## The thickness of a film with (100) faces at which TaW (Cmmm) reaches a given mean nearest-neighbour distance

The question here is what thickness of a film with (100) faces brings the mean nearest-neighbour distance of TaW (Cmmm) to 2.7202 Å, within 0.0030 Å. Runs with PET-OMat-S in UPET 0.3.1 are used to find it. The data set contains runs for 6.4, 8, 9.6 and 11.1 Å, and for no other settings.

Starting at 11.1 Å, the calculation gives 2.7281 Å. The first run used a setting at one end of the available range, and its value came out too high. Only settings on one side of it remain, so the next run uses 9.6 Å. It gives 2.7188 Å. This is within the tolerance, and the search ends after two runs.